Calculations with PET-MAD-S 1.6+D3(BJ) in UPET determine the biaxial strain in the (0001) plane that brings the mean nearest-neighbour distance of MgZnO2 (R3m) to 1.9495 Å within 0.0020 Å. Runs are possible only at -4.5, -3, -1.5 and 0 %.

At −4.5 %: 1.9246 Å. As stretching a crystal usually moves its atoms apart, a value that is too low points to −1.5 %. That run gives 1.9484 Å. The search is complete after two runs, as this result lies within tolerance.